Search among crystals of space group Cm for a given band gap

This search covers 13 crystals of space group Cm. It seeks a band gap of 3.2 eV (tolerance 0.1 eV) and calculates it with PBE in ABINIT 10.8.3 for one candidate at a time. Structural relaxation used a different method, PBEsol.

Already available for all candidates is the mean atomic mass:

```
candidate  mean atomic mass (u)
Cd2SeS                    83.96
B4SbAsP2                  37.73
AlIn2BP4                  48.92
YAl4GaN6                  29.22
AlGaO3                    28.94
Ti2CN                     30.44
AlWB3                     48.65
Al3SbAsP                  51.43
ScIn2BN4                  42.68
Al7InN8                   25.98
Al7GaN8                   23.17
In2SiSnO7                 44.40
ScAlInBP4                 40.18
```

The choice is guided by earlier results for crystals of space group Cm: where the mean atomic mass is higher, the band gap is mostly smaller. First: YAl4GaN6, with a band gap of 2.8 eV. The result falls short, so the search moves to a lower mean atomic mass: Al7InN8 (25.98 u) yields 3.2 eV. This crystal is the one looked for, found after two runs.